Setting the maximum zone-centre phonon frequency without LO shift of RuMo (WC type) through the biaxial strain in the (0001) plane

At which biaxial strain in the (0001) plane does the maximum zone-centre phonon frequency without LO shift of RuMo (WC type) reach 122.6 cm⁻¹, within 1.0 cm⁻¹? MACE-MPA-0 calculations in MACE answer this. Calculations are available only at the following settings: -3.6, -2.4, -1.2 and 0 %.

Starting at -2.4 %, the value comes out as 127.8 cm⁻¹. A second run is needed to find the direction, since the value is too high. At 0 % it gives 119.0 cm⁻¹. The last two runs, joined by a straight line, meet the target at about -1.0 %. The run at -1.2 %, the nearest available, gives 122.5 cm⁻¹. This is within the tolerance, which ends the search after three runs.